Which of 10 crystals of four elements has a maximum zone-centre phonon frequency without LO shift of 427.24 cm⁻¹, within 20.00 cm⁻¹? The maximum zone-centre phonon frequency without LO shift is calculated with PET-OMat-S+D3(BJ) in UPET for one candidate at a time. Listed below is the mean atomic mass of every candidate, which is known in advance.

\begin{tabular}{lrr}
\hline
candidate & structure & mean atomic mass (u) \\
\hline
In3Sb3Te5Se4 & Cm & 110.91 \\
ZnHgTeS & Pmm2 & 106.41 \\
Sc2PBrCl2 & P2/m & 45.28 \\
Al2GaP2N & I-4m2 & 33.27 \\
Ti2GaNi2P & R3m & 52.30 \\
BiSbTe2Se & C2/m & 132.98 \\
Sc2GaIn2N5 & Cm & 45.93 \\
ZrSnN2Cl2 & C2/m & 51.47 \\
Cs2Cd3P2Se & P6/mmm & 93.00 \\
Y3Sc2InN6 & P2/m & 46.29 \\
\hline
\end{tabular}

Since earlier results for crystals of four elements show a higher mean atomic mass mostly going with a lower maximum zone-centre phonon frequency without LO shift, the candidates are chosen accordingly.

For Sc2GaIn2N5, the first candidate, the result is 593.26 cm⁻¹.

Next, because the value is too high, comes Cs2Cd3P2Se, whose mean atomic mass of 93.00 u is higher. Its result is 416.91 cm⁻¹.

The crystal thus meets the target within the tolerance, and the search ended.